At which pressure does the lattice parameter a of Si2GeSnO8 (Imm2) reach 6.182 Å, within 0.010 Å? This is answered with SevenNet-0 calculations in SevenNet 0.13.0. The accessible settings are limited to 0, 5, 10 and 15 GPa, and no intermediate values can be run.

Starting at 0 GPa, the result is 6.217 Å. At this stage the value is too high. Given that pressure usually shortens the lattice parameters, 10 GPa is the setting to try next, and it gives 6.106 Å.

From a linear estimate through the last two runs, the target lies near 3.2 GPa. The run at 5 GPa, the closest available, gives 6.159 Å. None of the available settings gives a result within the tolerance. The target of 6.182 Å falls between the results of the neighbouring settings 0 GPa and 5 GPa. 5 GPa is the closer of the two, with 6.159 Å, and a straight line between both results meets the target at about 3.0 GPa.